Which of 15 crystals that contain tungsten has a density of 6.978 g/cm³, within 0.400 g/cm³? We calculated the density with HSE06 in the unnamed code, one candidate at a time. The candidates and their previously known mean atomic mass are as follows.

| candidate | mean atomic mass (u) |
|---|---|
| Ti3Ru2W (P4/mmm) | 88 |
| W3Ge4 (I4/mmm) | 120 |
| TaAl10W (P312) | 53 |
| WMoSe6 (P4/n) | 94 |
| ZrW2MoN2 (Amm2) | 97 |
| NiWSe4 (P2/c) | 93 |
| MgMnW2O8 (P-1) | 48 |
| W3As4 (I4/mmm) | 122 |
| TaW2Mo3 (P4/mmm) | 139 |
| SrW2O6 (C2/m) | 61 |
| VWB4 (Pmma) | 46 |
| MgWSe4 (P2/c) | 87 |
| NiW (Pmma) | 121 |
| Rh2WMo (P4/mmm) | 121 |
| Pt2W (I4/mmm) | 191 |

Earlier results for crystals that contain tungsten show that those with a higher mean atomic mass mostly have a higher density. This trend was used to guide the choice among the candidates.

The first candidate, ZrW2MoN2, gives a density of 12.424 g/cm³.

Since the result is too high, MgMnW2O8, whose mean atomic mass is lower at 48 u, was calculated next, giving 7.063 g/cm³.

The result lies within the tolerance, and this crystal is therefore the one sought.